This search targets a volume per atom of 15.4 Å³, within 0.4 Å³, among 14 crystals that contain scandium. Each candidate is calculated separately with PET-OMat-S in UPET. Known values of mean atomic mass for the candidates are as follows.

```
candidate    structure  mean atomic mass (u)
ScSi3       Cu3Au type                 32.30
ScAgS2            P3m1                 54.24
ScAlAsP         Pmn2_1                 44.46
Sc3AlN4           R-3m                 27.23
La2Sc2InN5        C2/m                 55.26
ScCo4Si          P-6m2                 51.46
Y3Sc3AlN7          R3m                 37.62
ScAl5N6           P3m1                 21.99
MgSc4ZnO8        F-43m                 28.39
Sc4GaN5           C2/m                 31.96
ScAlN2        I4_1/amd                 24.99
SrSc2NbO6          R32                 36.64
Sc3V3N8            P-6                 28.55
ScInNi2        Heusler                 69.29
```

Among crystals that contain scandium, previous calculations indicate that those with a higher mean atomic mass tend to have a larger volume per atom. The search uses this trend. Starting with Sc3AlN4, we obtain a volume per atom of 10.8 Å³. The value is too low. Next comes ScAlAsP, with a higher mean atomic mass of 44.46 u, giving 23.0 Å³. Drawing a straight line through the last two results suggests a mean atomic mass near 33.73 u. The nearest remaining candidate is ScSi3 (32.30 u), giving 15.5 Å³. This is the crystal sought, and the search ends after three runs.